Finding the biaxial strain in the (100) plane that gives GeSnO4 (P2/c) its wanted density

The aim is to find the biaxial strain in the (100) plane at which GeSnO4 (P2/c) attains a density of 6.901 g/cm³, to within 0.010 g/cm³. Calculations with rigid-ion Morse in LAMMPS 22 Jul 2025 provide the answer. Runs are available at -3.6, -2.4, -1.2 and 0 % and at no other settings.

A first run at −3.6 % returns 7.004 g/cm³. The current result is too high, and stretching a crystal usually lowers its density. The next run therefore uses −2.4 % and yields 6.903 g/cm³. With this result inside the tolerance, the search concludes.